Among 11 crystals of four elements, we look for one with a volume per atom of 26.0 Å³, within 0.8 Å³. The volume per atom is calculated with HSE06 in VASP 6.6.1 for one candidate after another. The following table gives the mean atomic mass of all candidates, known before the search begins.

```
candidate	mean atomic mass (u)
CsRb3Pb4Br12 (Im-3m)	108.85
Ga2Au2TeS3 (C2)	94.65
AlGa3Ag4S8 (C2)	57.76
Ca2InAgSe4 (I-42m)	77.34
Cu2AgPSe4 (I-42m)	72.73
BaTi2PbO6 (P4mm)	53.63
AlInAg2Se4 (I-4)	84.18
Li8GeSnO8 (Amm2)	20.83
BeCu2GeTe4 (I-4)	89.89
Zn2GaAgS4 (Aem2)	54.57
CaNbNO2 (P4mm)	35.80
```

We let earlier results for crystals of four elements guide the choice. In those, a higher mean atomic mass mostly came with a larger volume per atom.

We begin with CaNbNO2, for which the calculation gives 13.7 Å³. The value lies below the target. Moving to a higher mean atomic mass, we calculate Cu2AgPSe4, whose mean atomic mass is 72.73 u, and get 22.1 Å³. A straight line through the last two results puts the target at a mean atomic mass of about 89.88 u. Among the crystals left, BeCu2GeTe4 comes nearest, with 89.89 u, and it gives 25.6 Å³. That is close enough to the target of 26.0 Å³, so this crystal is our answer.